## Setting the minimum optical phonon frequency of TiTaRu2 (Heusler) by pressure

This section determines the pressure at which TiTaRu2 (Heusler) has a minimum optical phonon frequency of 169.55 cm⁻¹, within 0.80 cm⁻¹, using r2SCAN in VASP 6.6.1. At present, runs can be set up at 0, 3, 6 and 12 GPa only.

The first run, at 12 GPa, gives 181.59 cm⁻¹.

A value that is too high, from a first run at an extreme setting, leaves settings on one side only. Next in line was 6 GPa, which gave 173.94 cm⁻¹.

According to a straight line through the last two runs, about 2.6 GPa should meet the target. The run at 3 GPa, the closest setting, gives 169.84 cm⁻¹.

Since the result falls within the tolerance of the target, the search ends.